### Setting the mean nearest-neighbour distance of NiAs (NiAs type) through the pressure

For NiAs (NiAs type), the pressure is sought at which the mean nearest-neighbour distance comes to 2.36 Å within 0.01 Å. The runs use PET-MAD-S 1.6 in UPET. Calculations are available only at the following settings: 0, 5, 10 and 15 GPa.

A first run is made at 0 GPa. It gives 2.43 Å. It is known that pressure usually brings the atoms closer together. As the value is too high, the search moves to 5 GPa and obtains 2.40 Å.

A linear estimate from the last two runs points to about 11.7 GPa. The closest setting available is 10 GPa, which gives 2.38 Å. By a linear estimate, the target lies at about 15.0 GPa. The next run uses the nearest available setting, 15 GPa, and gives 2.36 Å. The value falls inside the tolerance around the target, 2.36 Å, and the search ends.